Among 10 crystals that contain germanium, the one with a mean nearest-neighbour distance of 2.097 Å, within 0.040 Å, is sought. Candidates are calculated one after another with optB88-vdW, using CP2K. The candidates and their known mean atomic mass are listed below.

```
candidate,structure,mean atomic mass (u)
GeBiSbTe4,R3m,130.54
Ge3Sb4,Fd-3m,100.70
In2GeSnTe5,R3m,117.66
TaWSi3Ge,Cm,86.95
SiGe,P3m1,50.36
GePb4C5,R3m,96.15
PdPtSiGe,P2_1/m,100.55
ZrTiGe2O6,R3m,38.03
Si4Ge3Sn,P3m1,56.12
Si3Ge7,Cm,59.27
```

Among crystals that contain germanium, earlier calculations indicate that those with a higher mean atomic mass generally also have a larger mean nearest-neighbour distance, and the selection was made on this basis. Starting with Si3Ge7, the calculated value is 2.437 Å. This result is too high, so a crystal with a lower mean atomic mass is taken next: ZrTiGe2O6, with 38.03 u. It gives 1.963 Å. From the last two results, a linear estimate gives a mean atomic mass of roughly 44.03 u. The nearest remaining candidate, SiGe, has 50.36 u and gives 2.406 Å. Within the set of candidates, the search produced no match. According to the results and the rule governing the search, a mean atomic mass between 38.03 u and 50.36 u would be required. No untried candidate has a value in this interval. The result closest to it was 1.963 Å, for ZrTiGe2O6.